The question addressed here is which of 9 crystals that contain scandium has an elastic constant C11 of 239.3 GPa, within 10.0 GPa. The elastic constant C11 is calculated for one candidate at a time with AM05 in SIESTA. Previous calculations have established the mean nearest-neighbour distance of each candidate, and these values are summarized in the table.

```
candidate   structure  mean nearest-neighbour distance (Å)
Rb2ScInSe4      I-42m                               2.8206
ScGaN2           R-3m                               2.1705
KMgScN2         P-4m2                               2.3032
ScAlN2         P4/mmm                               2.1492
Sc2GaInO6         R-3                               2.0463
ScAg        CsCl type                               2.9299
Ba2ScTaO6      P4/mmm                               2.1642
ScAlN2           R-3m                               2.1147
ScN         rock salt                               2.2372
```

The choice of candidates rests on earlier findings for crystals that contain scandium, according to which their mean nearest-neighbour distances and elastic constants C11 mostly vary in opposite directions.

The first candidate is ScN, and its elastic constant C11 comes out at 422.0 GPa.

As the result is too high, Rb2ScInSe4 is chosen next, its mean nearest-neighbour distance of 2.8206 Å being larger. It produces 35.4 GPa.

Because this value is below the target, the next calculation concerns KMgScN2, whose mean nearest-neighbour distance is smaller, at 2.3032 Å. It returns 125.4 GPa.

The search ended without a match. The results obtained and the rule that guided the search indicate that the sought crystal would have a mean nearest-neighbour distance between 2.2372 Å and 2.3032 Å, yet none of the remaining candidates falls within that range. The closest result was that of KMgScN2, at 125.4 GPa.